The question is which of 12 crystals of three elements has an effective hole mass of 0.549 mₑ, within 0.020 mₑ. The effective hole mass is calculated with PBE in FLEUR, one candidate at a time. All structures were first relaxed with PBEsol and then used for these calculations.

For each candidate, the minimum direct gap is known from earlier calculations and appears in the following table.

| candidate | structure | minimum direct gap (eV) |
|---|---|---|
| Si3SnC4 | P-43m | 1.82 |
| Al3Sb2P | I-4m2 | 0.85 |
| ScInN2 | I4_1/amd | 1.79 |
| Al2GaN3 | I4/mmm | 3.50 |
| Mg3Cd2O5 | I4/mmm | 2.19 |
| CaZnTe2 | R-3m | 1.12 |
| CaMg2Bi2 | P-3m1 | 0.57 |
| SiSnC2 | R3m | 2.20 |
| MgCd2Te3 | P3m1 | 1.15 |
| PbSb2O6 | P-31m | 2.43 |
| La4Hf3O12 | R-3 | 4.31 |
| Sr3PCl3 | Pm-3m | 1.58 |

The choice is guided by earlier results for crystals of three elements: in these, a larger minimum direct gap mostly comes with a larger effective hole mass.

Al2GaN3 comes first and gives 0.740 mₑ. The next candidate, PbSb2O6, has a smaller minimum direct gap of 2.43 eV, chosen because the last result was too high. Its result is 0.692 mₑ. The value is too high, which points to a smaller minimum direct gap. The next candidate, Si3SnC4 at 1.82 eV, gives 0.601 mₑ. A linear estimate from the last two results places the target near a minimum direct gap of 1.47 eV. The closest remaining candidate is Sr3PCl3 (1.58 eV), which yields 0.415 mₑ. Joining the last two points by a straight line gives about 1.75 eV as the minimum direct gap for the target. Among those left, ScInN2 at 1.79 eV is nearest, with a result of 0.554 mₑ. This is the crystal sought, and the search ends.